# Setting the transverse strain of Cu2O (Pn-3m) by varying the strain along [001] under uniaxial stress

The transverse strain of Cu2O (Pn-3m) depends on the strain along [001] under uniaxial stress. Runs with PBE+D3(BJ) in VASP 6.6.1 are used to find where it comes to 0.72 %, within 0.07 %. Runs can only be done at -1.5, -0.75, +0.75 and +1.5 %. Nothing in between is available.

The search begins at +1.5 %, with a result of -0.71 %. So far the result is too low. It is known that a crystal that is stretched in one direction usually shrinks across it. This points to -0.75 % as the next setting, and it gives 0.35 %. A straight line through the two latest runs crosses the target at about -1.54 %. The run at -1.5 %, nearest to this, gives 0.71 %. The target of 0.72 % is met within the tolerance, and the search finishes after three runs.